To find the biaxial strain in the (111) plane that brings the volume per atom of LaAlO3 (cubic perovskite) to 11.109 Å³, within a tolerance of 0.030 Å³, a sequence of PBE calculations was run with Quantum ESPRESSO. Because runs can be performed only at -2, -1, 0, +1 and +2 %, the discussion that follows is confined to these settings.

A calculation at +2 % provides the starting value of 11.468 Å³.

The result so far was too high, and since stretching a crystal usually gives it more volume, the next run used 0 %, which gave 11.122 Å³.

Since this meets the target of 11.109 Å³ within the tolerance, the search ended here, having required two runs in all.